# Finding the strain along [111] under uniaxial stress that gives Si3N4 (I-43d) a chosen mean nearest-neighbour distance

In this example, the question is at which strain along [111] under uniaxial stress the mean nearest-neighbour distance of Si3N4 (I-43d) reaches 1.733 Å, within 0.001 Å. To answer it, we run calculations with LDA in SIESTA. In this tutorial, the only settings we can run are -2, -1, 0, +1 and +2 %.

The first calculation, at +1 %, gives 1.740 Å. So far the value is too high. Since stretching a crystal usually moves its atoms apart, the next setting should lie on the side this points to, so we try 0 %. It gives 1.739 Å.

That moved toward the target but fell short. The next run is at -1 %, further along, and gives 1.733 Å. This result is close enough to the target of 1.733 Å, and the search stops here after three runs.